This search covered 12 crystals that contain lutetium and sought a minimum direct gap of 4.72 eV, within 0.10 eV. Each candidate was calculated individually with SCAN using VASP 6.6.1. The crystal structures had been relaxed with PBEsol before these calculations.

Each candidate is listed below together with its known mean atomic mass.

```
candidate  structure  mean atomic mass (u)
LuTlSe2         R-3m                   134
Lu2Si2O7        C2/m                    47
Lu2MgO4       I4/mmm                    63
Lu2AsPO8       I-4m2                    49
LuGa2InO6      P-3m1                    53
LuBO3           R-3c                    47
LuScO3           R3m                    54
LuTaO4            Pc                    70
LuTaO4          P2/c                    70
LuYO3           R-3c                    62
LuGa2InO6         R3                    53
Lu3InN4       P4/mmm                    87
```

Previous results on crystals that contain lutetium showed the mean atomic mass and the minimum direct gap mostly moving in opposite directions, those with a higher mean atomic mass having a smaller minimum direct gap. This guided the search.

We began with Lu2MgO4, which gave 3.95 eV.

The value lay below the target, and the search moved to a lower mean atomic mass. The candidate Lu2AsPO8, with a mean atomic mass of 49 u, gave 4.79 eV.

This crystal was accordingly the one sought, and no further candidates were examined after two runs.